# Finding the biaxial strain in the (010) plane that gives Mo2SeS3 (Pmm2) a chosen volume per atom

The aim here is to find the biaxial strain in the (010) plane that gives Mo2SeS3 (Pmm2) a volume per atom of 18.6 Å³, within 0.1 Å³. All runs use PBE+D3(BJ), in VASP 6.6.1. The available runs are limited to 0, +1.2, +2.4 and +3.6 %.

At 0 %, the first run gives 17.9 Å³.
The next run uses +1.2 % and gives 18.2 Å³. This choice follows from the last result, which was too low, and from the fact that stretching a crystal usually gives it more volume.
A linear estimate from the last two runs puts the target near +2.8 %. The closest available setting is +2.4 %, which gives 18.6 Å³.
The result is close enough to the target. The search took three runs.

Every run described so far appears in the table below, in the order in which it was done.

| strain (%) | volume per atom (Å³) |
|---|---|
| 0 | 17.9 |
| 1.2 | 18.2 |
| 2.4 | 18.6 |